**Target in-plane stress for LaCoO3 (R-3c): a search over biaxial strain in the (0001) plane**

At which biaxial strain in the (0001) plane does the in-plane stress of LaCoO3 (R-3c) reach 1.85 GPa, within 0.30 GPa? I answer this with PBEsol calculations in SIESTA. Available settings: -1, -0.5, +0.5 and +1 %. Calculations at other settings are not possible.

My first run is at -0.5 %. It gives -1.74 GPa. My current result is too low, and more stretching needs more tensile stress. I therefore chose +1 % and obtained 3.32 GPa. Fitting a straight line to the last two runs, I expect the target near +0.56 %. The run at +0.5 %, the nearest option, gives 1.69 GPa. This result lies within the tolerance of the target, and I stop after three runs.